### Finding the share of Ce replaced by Zr that gives CeO2 (fluorite) the wanted density

Here the target is a density of 6.516 g/cm³ for CeO2 (fluorite), within 0.050 g/cm³, and the quantity we vary is the share of Ce replaced by Zr. Calculations are done with r2SCAN in the unnamed plane-wave code. Keep in mind that calculations are available only at 0, 25, 75 and 100 %, so the answer has to be one of these settings.

A first run at 100 % gives 6.210 g/cm³. A value that is too low at an extreme setting leaves only one direction open. Accordingly, 75 % was examined next, and it gave 6.483 g/cm³. The target is met within the tolerance, and the search is complete.